# Which of the films that contain bismuth has the wanted ionisation energy

Goal: among 13 films that contain bismuth, one with an ionisation energy of 4.5 eV, within 0.1 eV. The ionisation energy is calculated per candidate with PBE in VASP 6.6.1. The table below lists the mean nearest-neighbour distance of each candidate from earlier calculations.

| candidate | crystal structure | film | mean nearest-neighbour distance (Å) |
|---|---|---|---|
| LuScBiSb(11-20) | R3m | 6.4 Å | 2.9428 |
| Bi2Sb2Te3Se3(010) | Cm | 4.2 Å | 2.6995 |
| BiSbTe2Se(010) | Cm | 4.2 Å | 2.7390 |
| BiSb(010) | P2_1/m | 11.2 Å | 2.9102 |
| InAu2BiSb2(11-20) | R3m | 4.6 Å | 2.7644 |
| Al2BiAs(11-20) | R3m | 8.6 Å | 2.5492 |
| Ga3BiAs2(100) | I-4m2 | 8.5 Å | 2.5311 |
| NaBiSe2(001) | Fd-3m | 9.1 Å | 2.8977 |
| BiSI(010) | Pnma | 4.2 Å | 2.7658 |
| Ba3BiN(10-10) | P6_3/mmc | 20.2 Å | 2.9203 |
| Rb3Bi(0001) | – | 12 Å, Rb at the surface | 3.8385 |
| SrMg2Bi2(11-20) | P-3m1 | 7.3 Å | 3.0072 |
| BiSb3Te3Se3(010) | Cm | 8.3 Å | 2.7062 |

Earlier results for films that contain bismuth show that those with a larger mean nearest-neighbour distance mostly have a lower ionisation energy. This guides the choice of the next candidate. For BiSbTe2Se(010), the first candidate, the calculation gives 5.0 eV. This is too high, so the next candidate has a larger mean nearest-neighbour distance: NaBiSe2(001), with 2.8977 Å. It gives 4.8 eV. The last two results, joined by a straight line, point to a mean nearest-neighbour distance near 3.1357 Å. Running SrMg2Bi2(11-20), whose mean nearest-neighbour distance of 3.0072 Å is the nearest among those left, gives 4.1 eV. Drawing a straight line through the last two results gives a mean nearest-neighbour distance of about 2.9446 Å for the target. Next, then, is LuScBiSb(11-20) (2.9428 Å), with 4.1 eV. We need a higher value and therefore a smaller mean nearest-neighbour distance. The next candidate, BiSb(010) (2.9102 Å), yields 4.5 eV. The result matches the target of 4.5 eV, so this is the crystal sought. The search ends after five runs.